# Finding the biaxial strain in the (0001) plane that gives SnSb2Te4 (R-3m) the wanted mean nearest-neighbour distance

To find the biaxial strain in the (0001) plane that brings the mean nearest-neighbour distance of SnSb2Te4 (R-3m) to 3.0660 Å, within a tolerance of 0.0020 Å, a sequence of rev-vdW-DF2 calculations was run with VASP. Calculations are available only at -1.6, -0.8, 0, +0.8 and +1.6 %, so the answer has to be drawn from these settings.

The first run, at 0 %, gives 3.0837 Å. The result so far was too high, and since stretching a crystal usually moves its atoms apart, the next run used -1.6 %, which gave 3.0672 Å. This lies within the tolerance, and the search ended there.